# Finding the biaxial strain in the (001) plane that gives CrAlB3 (Cm) the wanted volume per atom

Problem: at which biaxial strain in the (001) plane does the volume per atom of CrAlB3 (Cm) reach 8.504 Å³, to within 0.020 Å³? We answer this with PBEsol calculations in VASP. Keep in mind that calculations are available only at -3, -2, -1 and 0 %, so the answer has to be one of these settings.

At −2 %, the first calculation yields 8.655 Å³. So far the result is too high. Recall that stretching a crystal usually gives it more volume. Following that, we try −3 % next and obtain 8.515 Å³. The target is met within the tolerance, and the search is complete.